Finding the strain along [100] under uniaxial stress that gives VWC (Pmn2_1) a chosen transverse strain

This section finds the strain along [100] under uniaxial stress at which VWC (Pmn2_1) has a transverse strain of −0.19 %, within 0.04 %. The runs use PBEsol in SIESTA. The calculations cover only the settings -1.6, -0.8, +0.8 and +1.6 %.

At +1.6 %, the first run gives −0.42 %. The next run uses +0.8 % and gives −0.21 %. This choice follows from the last result, which was too low, and from the fact that a crystal that is stretched in one direction usually shrinks across it. This lies close enough to the target of −0.19 %. The search stops after two runs.